Using Quantum ESPRESSO with PBEsol, the surface energy was computed candidate by candidate to find which of 13 films with (10-10) faces comes to 2.199 J/m² within 0.090 J/m².

The mean nearest-neighbour distance of each candidate, known from earlier calculations, is listed in the following table.

```
candidate       crystal structure    film  mean nearest-neighbour distance (Å)
AlInO3(10-10)            P6_3/mmc  11.3 Å                                1.912
CuScO2(10-10)                R-3m   4.6 Å                                1.877
CdTe(10-10)              wurtzite   4.0 Å                                2.755
KSnAs(10-10)               P6_3mc   3.6 Å                                2.784
GaInN2(10-10)                R-3m   4.5 Å                                1.977
FeNi(10-10)                  R-3m   3.6 Å                                2.381
In3Ag2(10-10)               P-3m1  12.2 Å                                2.812
MnPdTe2(10-10)              P-3m1  14.3 Å                                2.743
LiCd(10-10)                  R-3m   6.1 Å                                2.902
WN(10-10)               NiAs type   4.9 Å                                2.103
MnSe(10-10)             NiAs type   9.8 Å                                2.580
CrTe(10-10)             NiAs type   7.0 Å                                2.768
Ru(10-10)                     hcp  11.7 Å                                2.608
```

In earlier results for films with (10-10) faces, a larger mean nearest-neighbour distance usually came with a lower surface energy. Candidates were selected with this in mind.

For MnPdTe2(10-10), the first candidate, the result is 0.550 J/m². Since the value is below the target, the next choice is WN(10-10), whose mean nearest-neighbour distance is smaller at 2.103 Å. The result is 1.414 J/m². Below target. Next is CuScO2(10-10), chosen for its smaller mean nearest-neighbour distance (1.877 Å), with the result 2.146 J/m². This crystal is therefore the one sought, and the search ends here.